## Tuning the volume per atom of Rb3CrBr6 (I4/mmm) by pressure

At which pressure does Rb3CrBr6 (I4/mmm) have a volume per atom of 32.192 Å³, to within 0.600 Å³? We address this with AM05 calculations in SIESTA 5.4.2. Only the settings 0, 2, 4 and 8 GPa were available for the runs.

We begin at 0 GPa. The result is 39.796 Å³.

The result so far is too high. It is known that pressure lowers the volume per atom. The next run therefore uses 4 GPa. It gives 33.652 Å³.

Moving further in the same direction, we run at 8 GPa. It returns 30.596 Å³.

Neither 4 GPa nor 8 GPa gives a result within the tolerance. Their results lie on opposite sides of the target of 32.192 Å³. The closest value is 33.652 Å³, from 4 GPa. Linear interpolation between them gives approximately 5.9 GPa.